## Matching a required band gap within a set of crystals of four elements

The aim is to find, among 12 crystals of four elements, one with a band gap of 2.450 eV to within 0.100 eV. I compute the band gap for one candidate at a time using rSCAN in GPAW 26.7.0. The structures used here had been relaxed beforehand with PBE, a different method.

For guidance, the table below gives the known mean atomic mass of each candidate.

| candidate | mean atomic mass (u) |
|---|---|
| GaInAsP (Pmm2) | 72.6 |
| TiSnPb2O6 (P4mm) | 67.7 |
| ZnHg2Te2Se (I-4m2) | 133.5 |
| ZnHgTeSe (Pmm2) | 118.1 |
| HfTa3NbC5 (Imm2) | 87.4 |
| AlPtIrAs (Pmn2_1) | 122.3 |
| LaLuAl2O6 (R3) | 46.4 |
| Mn3CuAu2Sn2 (Amm2) | 107.5 |
| CuAuSi4Sn4 (C2) | 84.8 |
| Mg3ZnHg2Se6 (P3m1) | 84.4 |
| MgGa2SiO6 (P-6m2) | 28.8 |
| LiSn2SbO6 (R3) | 46.2 |

For crystals of four elements, earlier results indicate that the band gap is mostly smaller where the mean atomic mass is higher. This guides my choice.

1. A first calculation for LaLuAl2O6 yields 5.669 eV.
2. Too high. A crystal with a higher mean atomic mass comes next, namely Mn3CuAu2Sn2 at 107.5 u, which gives 0.000 eV.
3. From a linear estimate based on the last two results, I expect the target near a mean atomic mass of 81.1 u. The nearest remaining candidate is Mg3ZnHg2Se6, at 84.4 u, which yields 0.899 eV.
4. Too low. A crystal with a lower mean atomic mass comes next, namely TiSnPb2O6 at 67.7 u, which gives 2.464 eV.

The value agrees with 2.450 eV within the tolerance, so this crystal is the answer to the search.